## Picking one of the crystals that contain silicon by its effective electron mass

Which of 9 crystals that contain silicon has an effective electron mass of 0.23 mₑ, give or take 0.03 mₑ? To answer this, we calculate the effective electron mass of one candidate after another, using LDA in SIESTA. The structures entering these calculations come from an earlier relaxation with PBE. The following table shows the minimum direct gap for each candidate, as obtained in earlier calculations.

```json
[
  {"candidate": "SiGeO4 (I4_1md)", "minimum direct gap (eV)": 2.433},
  {"candidate": "Si2GeO6 (C2)", "minimum direct gap (eV)": 4.334},
  {"candidate": "HfSi3O8 (P2)", "minimum direct gap (eV)": 4.642},
  {"candidate": "SiGeO4 (F-43m)", "minimum direct gap (eV)": 3.938},
  {"candidate": "ZnSiN2 (R3m)", "minimum direct gap (eV)": 0.777},
  {"candidate": "Si2Ge3 (R3m)", "minimum direct gap (eV)": 0.347},
  {"candidate": "HfSi2GeO8 (I-4m2)", "minimum direct gap (eV)": 1.046},
  {"candidate": "SiGeN2O (Cm)", "minimum direct gap (eV)": 3.382},
  {"candidate": "TiSiC2 (P3m1)", "minimum direct gap (eV)": 1.281}
]
```

For crystals that contain silicon, earlier results suggest that a larger minimum direct gap mostly goes with a larger effective electron mass. This trend helps us decide which candidate to try next. We begin the search with SiGeN2O, obtaining an effective electron mass of 0.59 mₑ. Because the value is above the target, we look for a smaller minimum direct gap and take TiSiC2 (1.281 eV). Its result is 0.89 mₑ. Contrary to the rule of thumb, TiSiC2 takes us further from the target. Clearly the minimum direct gap does not decide everything, and the search goes on. Since we are above the target, the next candidate should have a smaller minimum direct gap. We choose Si2Ge3, whose minimum direct gap is 0.347 eV, and get 0.05 mₑ. A straight line through the last two results puts the target at a minimum direct gap of about 0.547 eV. Nearest remaining: ZnSiN2 (0.777 eV), which gives 0.23 mₑ. This matches the target of 0.23 mₑ, so the search stops after four runs.